Selecting from films that contain rubidium by their ionisation energies

This section searches 13 films that contain rubidium for one with an ionisation energy of 2.297 eV, to within 0.200 eV. Candidates are calculated one at a time with r2SCAN in VASP 6.6.1. All structures entering these calculations had previously been relaxed with PBE.

The band gap of each candidate, known from earlier calculations, is listed in the table below.

```
candidate,crystal structure,film,band gap (eV)
Cs2RbTlI4(11-20),–,"11 Å, Tl at the surface",3.94
RbCuTe(100),P4/nmm,11.8 Å,0.97
CsRbI2(11-20),–,"11 Å, Rb at the surface",4.09
Rb2TeCl6(111),Fm-3m,6.1 Å,3.02
CsRbClF(110),P4mm,9.5 Å,5.22
Rb2PdC2(11-20),P-3m1,10.9 Å,1.31
Rb2O(11-20),R-3m,10.7 Å,0.57
RbBH4(001),F-43m,17.4 Å,6.36
RbNaTiF6(110),F-43m,12.0 Å,4.83
CsRbF2(11-20),R-3m,8.4 Å,5.12
RbAlO2(010),Pna2_1,11.9 Å,3.39
Rb2SnBr6(111),Fm-3m,19.1 Å,1.82
CsRb2I3(110),–,"10 Å, Rb at the surface",3.70
```

Among films that contain rubidium, earlier results show that those with a larger band gap mostly also have a higher ionisation energy. This trend guided the choice of candidates. Starting with RbCuTe(100), the calculated ionisation energy is 2.907 eV. Since the result lies above the target, the next candidate should have a smaller band gap. This is Rb2O(11-20), with 0.57 eV, and its calculation gives 2.145 eV. This value meets the target within the tolerance, so this crystal is the one being looked for.